At what strain along [001] under uniaxial stress does the band gap of SiO2 (I-42d) come to 6.623 eV, give or take 0.006 eV? This search answers the question with PBE calculations run in GPAW. Before these calculations, all structures were relaxed with a different method, PBEsol. Runs are available at -2, -1, 0, +1 and +2 % and at no other settings.

We begin at 0 % and obtain 6.638 eV. Since the result is above the target and one run gives no direction, we add a run at -1 %, which yields 6.664 eV. The linear estimate from the last two runs is about +0.6 %. The nearest setting we can use is +1 %, and it gives 6.607 eV. No setting reaches the target of 6.623 eV. It lies between the results for the neighbouring settings 0 % and +1 %, but neither is within the tolerance. The closest is 0 %, with 6.638 eV. A straight line between the two results would reach the target at about +0.5 %.